Task: find the biaxial strain in the (001) plane that brings the volume per atom of FeNiSi2 (Pmn2_1) to 11.111 Å³ (tolerance 0.040 Å³). Method: PBEsol, program: GPAW. Admissible settings: -4.5, -3, -1.5 and 0 %. No intermediate values can be computed.

A first calculation at 0 % returns 11.584 Å³.
The last result is too high, and stretching a crystal usually gives it more volume. Accordingly, -1.5 % is tried next. It yields 11.383 Å³.
A straight line through the last two runs reaches the target at about -3.5 %. The nearest available setting is -3 %, which gives 11.190 Å³.
Right direction, too short a step. The next run, at -4.5 %, gives 11.014 Å³.
The search ends without a match. The neighbouring settings -4.5 % and -3 % give results on either side of 11.111 Å³, and both lie outside the tolerance. The nearer of the two is -3 % (11.190 Å³). Linear interpolation places the target at about -3.7 %.